To find a crystal with a band gap of 4.112 eV (within 0.070 eV) among 9 crystals of space group R-3m, I ran PBEsol calculations in VASP 6.6.1, one candidate after another.

The table below gives the formation energy for each candidate, taken from earlier calculations.

| candidate | formation energy (eV/atom) |
|---|---|
| Cu2PF | -0.49 |
| Hg2SeS | -0.07 |
| RbLuSe2 | -1.68 |
| Cs4MnAs2Cl12 | -1.42 |
| Hg4P | 0.28 |
| LiAgF2 | -1.95 |
| Rb2MgC2O6 | -1.96 |
| InSb | 0.01 |
| SrZn4S5 | -0.79 |

Past results for crystals of space group R-3m show the formation energy and band gap moving in opposite directions for the most part, with a higher formation energy generally meaning a smaller band gap. That shaped the order of the search.

First up was Cs4MnAs2Cl12, at 1.723 eV. With the result too low, I turned to LiAgF2, which has a lower formation energy (-1.95 eV/atom), and obtained 1.810 eV. The value falls short, which calls for a lower formation energy. Rb2MgC2O6, with -1.96 eV/atom, gave 4.151 eV. So this is the crystal in question, and the search ended after three runs.